Which of 11 crystals of space group R3m that contain nitrogen has a density of 5.30 g/cm³, within 0.30 g/cm³? Runs with optB88-vdW in CP2K test one candidate at a time. For every candidate, the mean atomic mass is known in advance. It is listed below.

```
candidate	mean atomic mass (u)
TaNbCN	74.97
ZnGeN2	41.51
TiVCN	31.21
InB4N5	22.81
TaMoCN	75.73
GaBSbN	54.08
ZnSiN2	30.37
Ga2PN	46.11
GaAlN2	31.18
ZnSnN2	53.03
AlGa4N5	37.59
```

Among crystals of space group R3m that contain nitrogen, a higher mean atomic mass mostly goes with a higher density, according to earlier results. We use this to choose the next candidate.

1. TaMoCN is calculated first. The density is 11.53 g/cm³.
2. The last result is too high, so the search moves to a lower mean atomic mass. TiVCN (31.21 u) gives 5.52 g/cm³.

The result is within the tolerance. This crystal is the answer. The search took two runs.